A search among crystals of space group P3m1 that contain arsenic for a given formation energy

Which of 13 crystals of space group P3m1 that contain arsenic reaches a formation energy of −0.30 eV/atom, within 0.02 eV/atom? Each candidate is calculated in turn with r2SCAN+D3(BJ) in GPAW.

The table below lists the mean nearest-neighbour distance of every candidate, taken from earlier calculations.

| candidate | mean nearest-neighbour distance (Å) |
|---|---|
| Al3GaAs2P2 | 2.3945 |
| In3AsP2 | 2.5559 |
| Al3SbAs2 | 2.4827 |
| Al3AsP2 | 2.3763 |
| Ga3AsP2 | 2.3745 |
| Ga3AlAs4 | 2.4457 |
| GaAlAs2 | 2.4463 |
| Al4Sb3As | 2.5791 |
| Al3InAs2P2 | 2.4298 |
| Al4AsP3 | 2.3773 |
| Ga2AsP | 2.3875 |
| In2AsP | 2.5676 |
| Bi5AsTe5Se4 | 2.9584 |

Among crystals of space group P3m1 that contain arsenic, a larger mean nearest-neighbour distance has mostly come with a higher formation energy in earlier results, which guides the selection.

First, Al3InAs2P2 is calculated, giving −0.56 eV/atom.

This result is too low, so a crystal with a larger mean nearest-neighbour distance is taken next: Al4Sb3As, with a mean nearest-neighbour distance of 2.5791 Å. It gives −0.29 eV/atom.

The crystal sought is thus found, its value meeting the target of −0.30 eV/atom within the tolerance.